This entry determines, by calculations with LDA in SIESTA, the share of Bi replaced by Y that brings the lattice parameter a of BiCl3 (ReO3 type) to 5.3094 Å within 0.0080 Å. Results can be obtained at 0, 25, 50 and 75 % and at no other setting.

The search begins at 75 %, which gives 5.2031 Å. The search began at the end of the range. That first value was too low. So the remaining settings all lie on one side. Next comes 25 %, which gives 5.3128 Å. The result meets the target within the tolerance, and the search stops here, after two runs.